The task is to locate the strain along [010] under uniaxial stress for which the density of AlGaIn8As10 (Cm) equals 5.337 g/cm³, with a tolerance of 0.005 g/cm³. All runs use r2SCAN in VASP 6.6.1. Runs can be carried out at -2, -1, 0, +1 and +2 %, and at no other settings.

The first run, at 0 %, gives 5.377 g/cm³.

It is known that stretching a crystal usually lowers its density. With the current value too high, the search therefore continues at +1 %, where the result is 5.352 g/cm³.

The last two runs, joined by a straight line, point to roughly +1.6 %. Since +2 % is the nearest setting available, it is calculated next and gives 5.329 g/cm³.

The target 5.337 g/cm³ falls between the results for +1 % and +2 %, which are adjacent settings. Both miss the tolerance. Closest: +2 %, at 5.329 g/cm³. A straight line between the two results crosses the target near +1.7 %.